Biaxial strain in the (010) plane required for a target volume per atom of ZnBe10CdO12 (P1)

Calculations with PBE in VASP determine the biaxial strain in the (010) plane at which the volume per atom of ZnBe10CdO12 (P1) comes to 8.26 Å³, within 0.02 Å³. Settings other than 0, +1, +2 and +3 % are not available.

The first run, at 0 %, gives 8.11 Å³.

Because stretching a crystal usually gives it more volume, a value that is too low calls for a move to +1 %. That setting gives 8.22 Å³.

Moving further in the same direction, a run at +2 % gives 8.32 Å³.

Between the neighbouring settings +1 % and +2 %, the results pass the target 8.26 Å³ without either coming within the tolerance. Setting +1 % comes closest, with 8.22 Å³. By linear interpolation the target would be reached at about +1.4 %.